The task is to find, among 12 crystals that contain gold, one whose maximum zone-centre phonon frequency without LO shift is 157.1 cm⁻¹ within 4.0 cm⁻¹. Candidates are calculated one by one with PBE, using GPAW. Earlier calculations give the mean nearest-neighbour distance of each candidate, as listed in the following table.

| candidate | structure | mean nearest-neighbour distance (Å) |
|---|---|---|
| Cu3AuSO | R3m | 1.9601 |
| Ag3AuCl4 | P-43m | 2.6186 |
| NaAuBr3 | C2/m | 2.5858 |
| CuAuHgI4 | P222 | 2.7079 |
| Mg2AuGe | F-43m | 2.9198 |
| CuAu3 | Cu3Au type | 2.8737 |
| CuAuSb2 | P-3m1 | 2.7374 |
| Ga2Au | P4/mmm | 2.6257 |
| InAuSb2 | P3m1 | 2.7422 |
| Cs2InAuBr6 | I4/mmm | 2.8819 |
| RbKAu2 | Heusler | 3.5614 |
| CdAu3 | Cu3Au type | 2.9772 |

Earlier results for crystals that contain gold show that those with a larger mean nearest-neighbour distance mostly have a lower maximum zone-centre phonon frequency without LO shift. This trend guides the choice of candidates. A first calculation, for CuAuSb2, yields a maximum zone-centre phonon frequency without LO shift of 183.2 cm⁻¹. With the last value too high, CuAu3 is taken next, as its mean nearest-neighbour distance (2.8737 Å) is larger. The calculation yields 157.6 cm⁻¹. That matches the target of 157.1 cm⁻¹ within the tolerance, so this is the crystal that was looked for.